The pressure is sought at which Pd (fcc) has a density of 12.175 g/cm³ within 0.020 g/cm³. Each run is an r2SCAN+SOC calculation in VASP 6.6.1. Calculations are available only at 0, 1.5, 3 and 6 GPa.

The search begins at 0 GPa, giving 11.816 g/cm³. With the value too low and given that pressure raises the density, the next run uses 1.5 GPa. It gives 11.909 g/cm³. By a straight line through the last two results, the target lies at about 5.8 GPa. Run at the nearest setting, 6 GPa: 12.170 g/cm³. This meets the target within the tolerance, and no further runs are needed.

The table lists every run above in the order in which it was made.

| pressure (GPa) | density (g/cm³) |
|---|---|
| 0 | 11.816 |
| 1.5 | 11.909 |
| 6 | 12.170 |